## Tuning the lattice parameter a of ZrSiC2 (R3m) by pressure

Sought: the pressure that gives ZrSiC2 (R3m) a lattice parameter a of 3.2718 Å ± 0.0060 Å. Method: r2SCAN. Program: GPAW 26.7.0. Calculations are available only at 0, 5, 10 and 20 GPa.

Starting at 0 GPa, the value obtained is 3.3087 Å. The result is too high. The next setting, 10 GPa, was taken on the side indicated by the fact that pressure usually shortens the lattice parameters. It gave 3.2414 Å. By a linear estimate from the two latest runs, the target lies at about 5.5 GPa. The run is made at 5 GPa, the nearest possible setting, and gives 3.2732 Å. This meets the target within the tolerance. No further runs were made.